Our task is to find, among 11 crystals that contain zinc, a crystal whose mean nearest-neighbour distance equals 2.54 Å within 0.03 Å. Calculations with TPSS in VASP are carried out for one candidate at a time. The known values of the mean atomic mass for the candidates are given in the following table.

```
candidate	structure	mean atomic mass (u)
ZnCd5Te6	R3	116.09
MgZn2Se3	P3m1	65.33
ZnHgSe2	P3m1	105.98
ZnO	wurtzite	40.69
ZnPbTe2	P-4m2	131.94
ZnAl4CdO8	F-43m	29.55
ZnGeN2	R-3m	41.51
ZnS	zinc blende	48.72
ZnCd4Se5	R3m	90.99
ZnGeN2	P3m1	41.51
SrCaZn5Ni5	Cmm2	62.34
```

For crystals that contain zinc, earlier results indicate that the mean nearest-neighbour distance is mostly larger where the mean atomic mass is higher. The choice of candidate is guided accordingly.

The first calculation, for ZnCd5Te6, yields a mean nearest-neighbour distance of 2.78 Å. Since the value is too high, the next candidate should have a lower mean atomic mass. We choose ZnHgSe2 (105.98 u), which gives 2.53 Å. This meets the requirement, and the search is complete after two runs.